Out of 9 films with (111) faces, I want one whose electron affinity comes to 2.9 eV within 0.1 eV. The calculations use PBEsol in Quantum ESPRESSO 7.5, and I do them for one candidate at a time.

For each candidate, the band gap is known from earlier calculations:

```
candidate      crystal structure                   film  band gap (eV)
Ca2OsH6(111)               Fm-3m                 16.5 Å            2.7
Mg2Sn(111)          antifluorite                 15.6 Å            0.2
CaCl2(111)              fluorite                  7.6 Å            5.2
CaICl(111)                     –  8 Å, I at the surface            4.2
BaCl2(111)              fluorite                 12.5 Å            5.4
Rb2SnBr6(111)              Fm-3m                  6.1 Å            1.7
Li2S(111)           antifluorite                  9.9 Å            3.6
Mg2Si(111)          antifluorite                 14.6 Å            0.4
SrCl2(111)              fluorite                 16.0 Å            5.2
```

Earlier results for films with (111) faces show that those with a larger band gap mostly have a smaller electron affinity. This relation guides the choice among the candidates. For Mg2Sn(111), the first candidate, I get 3.2 eV. Since the result is above the target, I picked a crystal with a larger band gap: Mg2Si(111), at 0.4 eV. It gives 3.0 eV. That matches the target of 2.9 eV, and the search ends after two runs.